To find the biaxial strain in its plane at which HfNbS4 (single layer) has a film height of 2.94 Å (within 0.01 Å), I ran PBE calculations in VASP. Only -2, -1, 0, +1 and +2 % are available as settings for the runs.

I started at -1 %, which gives 3.04 Å.
That is too high, and one run does not show which way to go, so the second run is at -2 %. It gives 3.07 Å.
A linear estimate from the last two points puts the target near +2.3 %. The closest setting that can be run is +2 %, and it gives 2.95 Å.
That result is within the tolerance of the target, which ends the search.